The aim was to find which of 14 crystals of space group P2 has a transverse speed of sound of 2.61 km/s, within 0.06 km/s. Candidates were calculated one after another using SevenNet-l3i5 in SevenNet.

The following table lists the mean atomic mass, which is known for every candidate.

| candidate | mean atomic mass (u) |
|---|---|
| ZrHfCoNi3Si4 | 61.71 |
| Sc2TaNbO8 | 40.98 |
| HfNbSi2O8 | 37.96 |
| ZrHfSiGeO8 | 41.54 |
| Co2WTeO8 | 46.44 |
| CrCo2WO8 | 40.14 |
| SiGeSnPbO8 | 46.22 |
| HfSi2GeO8 | 36.27 |
| ZnCdW2O8 | 56.12 |
| TiTaNbSi6 | 54.47 |
| ZnCd5SeS5 | 72.23 |
| Li6BiAsO8 | 28.35 |
| LuTa2InO8 | 64.97 |
| MgCdW2O8 | 52.70 |

For crystals of space group P2, earlier results indicate that the transverse speed of sound is mostly lower where the mean atomic mass is higher. The choice of candidates follows this trend. HfNbSi2O8 was calculated first and gave a transverse speed of sound of 3.00 km/s. Since the value was above the target, we chose a crystal with a higher mean atomic mass. The choice was Co2WTeO8, at 46.44 u, which gave 2.78 km/s. The last two results define a straight line that reaches the target at a mean atomic mass of about 52.99 u. The nearest remaining candidate, MgCdW2O8 with 52.70 u, gave 2.61 km/s. It is therefore the crystal that was looked for. The search required three runs.